**Adjusting the pressure to set the lattice parameter c of ZnS (P6_3mc)**

Using PBEsol in Quantum ESPRESSO 7.5, we look for the pressure at which the lattice parameter c of ZnS (P6_3mc) equals 18.462 Å to within 0.020 Å. The choice is limited to 0, 1.5, 3 and 4.5 GPa. Runs at other settings are not possible.

A first run at 0 GPa yields 18.561 Å. The result so far is too high, and pressure usually shortens the lattice parameters. On that basis the search continues with 1.5 GPa, which returns 18.452 Å. At 1.5 GPa we obtain 18.452 Å, close enough to 18.462 Å. That ends the search after two runs.